Sought is the share of P replaced by As at which AlP (wurtzite) has a mean nearest-neighbour distance of 2.3808 Å, within 0.0040 Å. Calculations with PBE in VASP are used. Calculations can be carried out only at 0, 16.7, 66.7, 83.3 and 100 %.

At 100 %, a value of 2.4794 Å is obtained. With the end of the range already tried and found too high, the remaining settings all lay on one side. Of these, 83.3 % was chosen next. It gave 2.4421 Å. The linear estimate based on the last two runs is 56 %. Taking the nearest available setting, 66.7 %, yields 2.4167 Å. Since the target has not yet been reached in this direction, 16.7 % is taken next, with the result 2.3903 Å. Not far enough yet. The next run is made further on, at 0 %, and gives 2.3814 Å. Since the target is reached within the tolerance, the search is complete.

For reference, the runs are tabulated below in the order of execution.

| share replaced (%) | mean nearest-neighbour distance (Å) |
|---|---|
| 100 | 2.4794 |
| 83.3 | 2.4421 |
| 66.7 | 2.4167 |
| 16.7 | 2.3903 |
| 0 | 2.3814 |